A search over volume per atom for a target pressure of Ge (diamond)

The question here is which volume per atom gives Ge (diamond) a pressure of 2.3 GPa, within 0.4 GPa. We calculate the pressure with PBEsol+D4, using VASP 6.6.1. Only the settings 21.281, 21.734, 22.186, 23.545 and 23.997 Å³ are open to us for calculations.

The first run, at 21.281 Å³, gives 4.1 GPa. The current value is too high, and a smaller volume means a higher pressure. The next setting is therefore 22.186 Å³. It returns 0.7 GPa.

A straight line through the last two runs reaches the target at about 21.76 Å³. The nearest available setting is 21.734 Å³, which gives 2.3 GPa. The result falls within the tolerance, so no further run is needed.